Runs with optB88-vdW in SIESTA 5.4.2 are used to find the biaxial strain in the (0001) plane that brings the effective electron mass of BaSrTi2O6 (R3m) to 0.927 mₑ, within 0.010 mₑ. Relaxation of the structures was done separately, with PBE. Calculations are available only at -2.4, -1.6, -0.8 and 0 %.

The first result, at 0 %, is 1.160 mₑ.

At the first setting, which lies at one end of those available, the value is too high. It follows that the next candidate is -1.6 %. This run gives 0.932 mₑ.

That lies close enough to the target of 0.927 mₑ, and the search stops here.